I want the biaxial strain in the (001) plane at which AlAs (zinc blende) has a minimum direct gap of 2.99 eV, to within 0.01 eV. To find it, I run HSE06 calculations in PySCF. I took the crystal structures from earlier relaxations with PBEsol. The settings available to me are -2.25, -1.5, -0.75 and 0 %, and nothing in between.

A first run at 0 % yields 2.91 eV.

Starting from the extreme setting gave a value that is too low, so I move inward to -1.5 %. The result is 2.99 eV.

I am now within the tolerance of the target and stop after two runs.